The aim is to find which of 14 crystals that contain silicon has a minimum direct gap of 3.93 eV to within 0.20 eV. Candidates are taken one at a time and calculated with PBEsol in GPAW 26.7.0.

The candidates and their mean nearest-neighbour distance, as known from earlier calculations, are these:

```
candidate	mean nearest-neighbour distance (Å)
Si5Ge6Sn (P-4m2)	2.431
Zn2SiO4 (spinel)	1.796
HfSiSn2O8 (Cmm2)	1.912
Si5Ge2C3 (C2)	2.011
HfSiO4 (P4/nbm)	1.764
Si9C (I-4)	2.133
ZrSiO4 (Cmmm)	1.857
SiGe7 (Cm)	2.433
SiO2 (Ima2)	1.625
SiC7 (P-43m)	1.626
MgSiO3 (C2/c)	1.710
SiGe (P-3m1)	2.390
Hg4SiS6 (Cc)	2.346
K3SiCl7 (P4/mbm)	2.596
```

In crystals that contain silicon, as earlier results show, the minimum direct gap mostly decreases as the mean nearest-neighbour distance becomes larger. This served as our guide in the search.

We start with Hg4SiS6, which gives 0.42 eV.

The last result falls short, so we go to MgSiO3, where the mean nearest-neighbour distance is smaller (1.710 Å). The calculation gives 4.79 eV.

A linear estimate from the last two results gives a mean nearest-neighbour distance of about 1.835 Å. The closest remaining candidate is ZrSiO4, at 1.857 Å. It gives 1.44 eV.

A straight-line estimate through the latest two results gives a mean nearest-neighbour distance of about 1.748 Å. Of the candidates not yet calculated, HfSiO4 lies nearest, at 1.764 Å, and yields 4.01 eV.

This is within the tolerance of the target value, so this crystal is the one we wanted and no further candidates need to be checked.